Sought is the one among 9 crystals that contain bismuth whose effective hole mass equals 1.00 mₑ within 0.06 mₑ. Each candidate is calculated in turn with LDA using GPAW 26.7.0. Geometries come from an earlier relaxation with PBE.

Earlier calculations give the following values of band gap for the candidates.

| candidate | band gap (eV) |
|---|---|
| TaPb2BiO6 (Amm2) | 1.70 |
| LuAl2BiO6 (R3) | 2.88 |
| ScBiSeO2 (Cmcm) | 0.82 |
| NbBiO4 (P-4m2) | 0.49 |
| AlBiO3 (R3c) | 2.76 |
| Li2NbBiO6 (R-3) | 1.27 |
| LuScBi2O6 (P3m1) | 1.62 |
| ScBi3Se2O4 (Amm2) | 1.09 |
| Sc3BiSe2O4 (Amm2) | 0.82 |

Guiding the choice is a trend seen in earlier results for crystals that contain bismuth: a larger band gap mostly goes with a larger effective hole mass.

The first candidate is Sc3BiSe2O4, with an effective hole mass of 0.61 mₑ. Since the result is too low, the next candidate has a larger band gap. Li2NbBiO6, with 1.27 eV, gives 2.17 mₑ. The next candidate, ScBi3Se2O4, has a smaller band gap (1.09 eV), as the last result was too high. It gives 0.69 mₑ. In total, three runs were made. The results of those runs and the rule used to choose candidates suggest that the wanted crystal should have a band gap from 1.09 eV to 1.27 eV. No candidate left untried lies in that range. The closest result was 0.69 mₑ, for ScBi3Se2O4.